### A screen of films that contain bromine by minimum direct gap

The question addressed here is which of 8 films that contain bromine reaches a minimum direct gap of 1.1 eV, allowing a deviation of 0.1 eV. Candidates were calculated singly with LDA in VASP 6.6.1.

The mean nearest-neighbour distance of each candidate is known from earlier calculations and is listed in the table below.

```
candidate,crystal structure,film,mean nearest-neighbour distance (Å)
Si3Br(0001),–,"10 Å, H-capped, Br at the surface",2.280
Li5Br2Cl3(11-20),R-3m,5.4 Å,2.456
RbBr(110),CsCl type,16.8 Å,3.420
CsPbBr3(010),Pnma,6.7 Å,2.955
BaSrCuBrO2(11-20),R3m,4.1 Å,2.155
MgSn2Br6(10-10),P-31m,18.2 Å,2.695
K2BrCl(11-20),R-3m,8.8 Å,3.011
Na4Br2O(001),I4/mmm,7.3 Å,2.459
```

In earlier results for films that contain bromine, crystals with a larger mean nearest-neighbour distance have mostly shown a larger minimum direct gap. This observation is used to choose among the candidates.

The first candidate is Na4Br2O(001), whose minimum direct gap comes out as 2.2 eV. As the result exceeds the target, the search moves to a smaller mean nearest-neighbour distance. The next candidate, Si3Br(0001) (2.280 Å), yields 1.1 eV. This is the crystal that was looked for, and the search concludes after two runs.